The task is to find which of 11 crystals of space group Cm has a density of 4.61 g/cm³, within 0.10 g/cm³. The density is calculated for one candidate at a time, with LDA in the unnamed code.

For all candidates, the mean atomic mass is known in advance. The values follow.

| candidate | mean atomic mass (u) |
|---|---|
| GaInP2 | 62 |
| Si7C | 26 |
| Ga2AsN | 57 |
| ScAl3N4 | 23 |
| Al3InSb4 | 85 |
| SnO2 | 50 |
| Al3InN4 | 31 |
| YAl7N8 | 24 |
| GaAlN2 | 31 |
| C | 12 |
| BN | 12 |

The candidates are crystals of space group Cm. For such crystals of space group Cm, earlier results link a higher mean atomic mass with a higher density in most cases. The choice relies on this link.

1. First candidate: BN. The calculation gives 2.38 g/cm³.
2. The result is too low. Next comes Ga2AsN, with a higher mean atomic mass of 57 u. Its value is 6.01 g/cm³.
3. The result is above the target. So a crystal with a lower mean atomic mass comes next: Al3InN4, at 31 u. It yields 4.61 g/cm³.

The match is found. The search ends here, after three runs.